### Which pressure gives TiSi2GeO8 (P3m1) the required mean nearest-neighbour distance

The task is to find the pressure at which the mean nearest-neighbour distance of TiSi2GeO8 (P3m1) reaches 1.609 Å, within 0.003 Å. LDA calculations in SIESTA 5.4.2 provide the answer. We can run calculations only at 0, 5, 10, 15 and 20 GPa.

We start at 0 GPa and obtain 1.658 Å. The current result is too high, and pressure usually brings the atoms closer together. The search therefore tries 10 GPa next and obtains 1.623 Å.

The straight line through the two latest runs hits the target at about 14.0 GPa. We take 15 GPa, the nearest setting, and obtain 1.609 Å. This lies within the tolerance around the target of 1.609 Å, so the search stops after three runs.